The goal is a density of states near the Fermi level of 1.087 states/eV per atom, with a tolerance of 0.030 states/eV per atom. We go through 11 crystals that contain yttrium one at a time and calculate the density of states near the Fermi level with PBEsol in FLEUR MaX-R8.1. A relaxation with r2SCAN precedes these calculations and supplies the crystal structures. We already know the mean atomic mass of each candidate. The values follow.

```
candidate     structure  mean atomic mass (u)
YPtSn      half-Heusler                   134
YIr2Si2          P4/nmm                   106
YGa2             P6/mmm                    76
Y3ScCu4           Im-3m                    71
YAu2             I4/mmm                   161
Y3Zn2Ag          P4/mmm                    84
Y3HfN4             Cmmm                    63
YC6               Pm-3m                    23
Y2C                R-3m                    63
YB6               Pm-3m                    22
Y3Zn2Cu          P4/mmm                    77
```

Among crystals that contain yttrium, a higher mean atomic mass mostly goes with a higher density of states near the Fermi level, according to earlier results. The search uses this to choose among the candidates.

The search begins with Y3ScCu4. Its density of states near the Fermi level comes out at 0.650 states/eV per atom. This is too low, so the next candidate has a higher mean atomic mass: YPtSn, at 134 u. It gives 1.074 states/eV per atom. This meets the target of 1.087 states/eV per atom, and the search stops after two runs.